Target: a volume per atom of 24.28 Å³ for HfPd2Te4Se2 (P3m1), within 0.04 Å³. The biaxial strain in the (0001) plane is varied in PBE+D3(BJ) runs with VASP 6.6.1. The only available settings are -1.6, -0.8, 0, +0.8 and +1.6 %.

The first run, at 0 %, gives 23.89 Å³.

Stretching a crystal usually gives it more volume. With the current value too low, the next setting is +1.6 %, which yields 24.27 Å³. This is within tolerance of the target, so the search ends.